For PbTiO3 (cubic perovskite), the pressure giving a band gap of 2.96 eV (within 0.01 eV) is determined by a series of GLLB-SC runs in GPAW 26.7.0. The geometries were taken from an earlier relaxation with r2SCAN. Calculations are available for 0, 4, 8 and 12 GPa only.

Starting at 0 GPa, a value of 3.07 eV is obtained. The first run was made at the extreme setting and gave a value that is too high, so only settings on one side remain. The next run, at 8 GPa, gives 3.00 eV.

From the last two runs, a straight line suggests about 12.6 GPa. The closest setting available is 12 GPa, which yields 2.96 eV. The target of 2.96 eV is met within the tolerance, and the search is stopped.

All runs described above are listed below in the order in which they were made.

| pressure (GPa) | band gap (eV) |
|---|---|
| 0 | 3.07 |
| 8 | 3.00 |
| 12 | 2.96 |